Using the unnamed code with PBEsol, we calculate the electron mean free path at 300 K of one candidate at a time until one of the 15 crystals of space group I4/mmm comes within 1 nm of 35 nm.

The following table gives the Fermi velocity for each candidate, as obtained in earlier calculations.

| candidate | mean Fermi velocity (×10⁵ m/s) |
|---|---|
| TiW2 | 4.466 |
| Ti2GaCu | 3.187 |
| InNi2Cu | 6.544 |
| NbRe2 | 6.335 |
| PtRhRu2 | 4.952 |
| NiCu2Ag | 5.715 |
| PdPt3 | 3.271 |
| Ni3Sn | 3.951 |
| Hf2Au | 4.945 |
| Cu3Pt | 7.187 |
| V2Ga | 2.679 |
| Pt2Rh | 3.707 |
| V2Al | 2.822 |
| PdPt2 | 3.426 |
| Pt3Mo | 4.266 |

Among crystals of space group I4/mmm, a higher Fermi velocity has mostly gone with a longer electron mean free path at 300 K in earlier results. This tells us where to look first. Our first calculation is for TiW2, with a result of 7 nm. That is too low, so we turn to a crystal with a higher Fermi velocity: Cu3Pt, with 7.187 ×10⁵ m/s. It gives 35 nm. So this crystal fits the target within the tolerance, and we stop here.